Protocol: finding a chosen formation energy within a set of crystals that contain magnesium

Which of 10 crystals that contain magnesium has a formation energy of −1.4116 eV/atom, within 0.0900 eV/atom? The formation energy is calculated for one candidate at a time with SevenNet-l3i5 in SevenNet. For each candidate, the table lists the volume per atom obtained in earlier calculations.

| candidate | structure | volume per atom (Å³) |
|---|---|---|
| Mg2Bi3SbO12 | Cmm2 | 13.0 |
| MgCd2Hg3S6 | P3m1 | 26.1 |
| MgS | P6_3mc | 23.1 |
| MgCdS2 | P4/mmm | 19.6 |
| Mg2ZnSnO4 | Cmmm | 11.7 |
| Mg6CdHgF16 | C2/m | 12.6 |
| Ca2MgPdPt | Imm2 | 22.8 |
| La2MgGeO6 | R-3 | 12.1 |
| MgCd2Se3 | P6_3mc | 29.0 |
| MgRuP2 | R3m | 20.6 |

Earlier results for crystals that contain magnesium show that those with a larger volume per atom mostly have a higher formation energy. This guides the choice of the next candidate.

1. The first run is for La2MgGeO6 and gives −2.8416 eV/atom.
2. The result lies below the target, which points to a larger volume per atom. The next candidate is MgRuP2, with 20.6 Å³, and it gives −0.1532 eV/atom.
3. Since the value is too high, the next crystal should have a smaller volume per atom. The choice is Mg6CdHgF16, at 12.6 Å³, and it yields −3.1128 eV/atom.
4. The value is too low, so the search turns to a larger volume per atom: MgCdS2, at 19.6 Å³, gives −0.9312 eV/atom.
5. The value is too high, so the search turns to a smaller volume per atom: Mg2Bi3SbO12, at 13.0 Å³, gives −1.3655 eV/atom.

This crystal is the one that was looked for, so the search ends here.